Using PBE in VASP, I looked for the pressure at which the mean nearest-neighbour distance of TiSiC2 (P6_3mc) equals 1.9107 Å to within 0.0020 Å. The settings available to me were limited to 0, 4, 8 and 12 GPa.

I began with 0 GPa, which gives 1.9252 Å. So far the value was too high. It is well established that pressure usually brings the atoms closer together, so the next setting to try was 8 GPa, and it gave 1.9000 Å. Fitting a straight line to the last two runs points to about 4.6 GPa. The nearest setting, 4 GPa, gives 1.9121 Å. Since this is within the tolerance, there was no need for another run.